A target bulk modulus among crystals that contain palladium

Problem: which of 11 crystals that contain palladium has a bulk modulus of 98.24 GPa, within 4.00 GPa? The bulk modulus is calculated with PET-OMat-S in UPET, one candidate at a time. The table gives the volume per atom of the candidates, taken from earlier calculations.

| candidate | volume per atom (Å³) |
|---|---|
| CoPd3Ge2 (Amm2) | 15.149 |
| MnFe2Pd7Pt2 (Pmm2) | 14.835 |
| Ga2PdPt (P4/mmm) | 15.258 |
| NiPdS2 (Pmm2) | 17.538 |
| HfPdBi (I4mm) | 22.131 |
| Fe2Ni4PdPt (Amm2) | 12.380 |
| Pd4SiGe (P4/mmm) | 16.307 |
| Co6Pd (C2/m) | 11.579 |
| Ga2Pd3Sb2 (C2/m) | 20.288 |
| PdRuSi2 (P4/mmm) | 13.492 |
| LiPd3Pt6 (Pm) | 15.156 |

Within crystals that contain palladium, earlier results show that candidates with a larger volume per atom mostly have a lower bulk modulus. The next candidate is chosen accordingly. The search begins with CoPd3Ge2, which gives 130.46 GPa. Too high, so a larger volume per atom is chosen: NiPdS2, at 17.538 Å³. Result: 97.34 GPa. The tolerance is met, and the search ends with this crystal.